# Volume per atom across crystals that contain gallium: a screening study

This search covers 11 crystals that contain gallium, and the aim is a volume per atom of 24.01 Å³ within 0.40 Å³. Candidates are calculated one by one with PET-OMAD-S in UPET 0.3.1.

Already known for all candidates, the mean atomic mass is listed below.

| candidate | structure | mean atomic mass (u) |
|---|---|---|
| Ga2InP3 | P3m1 | 57.9 |
| Ga5SbAsP3 | R3m | 63.8 |
| YGaN2 | I-42d | 46.7 |
| AlGa3SbAs3 | Cm | 72.8 |
| AlGa7As6P2 | Cm | 64.2 |
| Y2AlGaN4 | Cm | 41.3 |
| Ti2AlGa | Pmmm | 48.1 |
| Y3GaN4 | P3m1 | 49.1 |
| Ga3InAsN3 | P3m1 | 55.1 |
| Ga3Ni2 | P-3m1 | 65.3 |
| Al2GaIn3As3P3 | Cm | 65.5 |

In earlier results for crystals that contain gallium, the volume per atom is mostly larger where the mean atomic mass is higher. This is used to choose the next candidate. Starting with Ga3InAsN3, the calculation gives 14.88 Å³. This is too low, so a crystal with a higher mean atomic mass is next: Al2GaIn3As3P3, with 65.5 u. It gives 24.07 Å³. This crystal is the one the search was looking for, found after two runs.